The pressure is sought at which the lattice parameter a of Mn2PCl (R-3m) comes to 3.676 Å, to within 0.005 Å. Runs use PBE with GPAW. The answer is limited to the computed settings, which are 0, 1.5, 3, 4.5 and 6 GPa.

The search begins at 0 GPa with a result of 3.704 Å. The value so far is too high. Since pressure usually shortens the lattice parameters, the next run uses 1.5 GPa, which gives 3.675 Å. This value is close enough to 3.676 Å, so no further runs are needed. Total: two runs. Interpolation between the runs puts the exact value of 3.676 Å at about 1.45 GPa.